# Search among crystals of space group P2/m for a specified value of the longitudinal speed of sound

Among 13 crystals of space group P2/m, the one with a longitudinal speed of sound of 6.652 km/s, within 0.080 km/s, is sought. The longitudinal speed of sound is calculated for one candidate at a time with MACE-MPA-0 in MACE. The candidates are listed below together with their mean nearest-neighbour distance, taken from earlier calculations.

| candidate | mean nearest-neighbour distance (Å) |
|---|---|
| Ti2FeMo | 2.5767 |
| KYSO | 2.5784 |
| ZrTiCr2N4 | 2.0957 |
| Nb12AlAgPt2 | 2.6531 |
| TiTaNb2C4 | 2.2126 |
| Co5Si3Ge2 | 2.3805 |
| ZrHf2TiN4 | 2.2319 |
| Li4CoCuO4 | 2.0008 |
| TiTa2NbN4 | 2.1649 |
| CoNi2Pt | 2.5821 |
| NaLiMn2O4 | 2.0494 |
| In2NiCu | 2.6420 |
| Y6ScGaN8 | 2.3591 |

For crystals of space group P2/m, a larger mean nearest-neighbour distance has been found in earlier results to go mostly with a lower longitudinal speed of sound, and the selection was guided accordingly.

The search is started with CoNi2Pt, which gives 5.370 km/s.

Since the value is too low, the search moves to a smaller mean nearest-neighbour distance. For ZrHf2TiN4, with 2.2319 Å, 6.652 km/s is obtained.

This crystal is thus the one sought, and no further candidates were calculated. In total, two runs were made.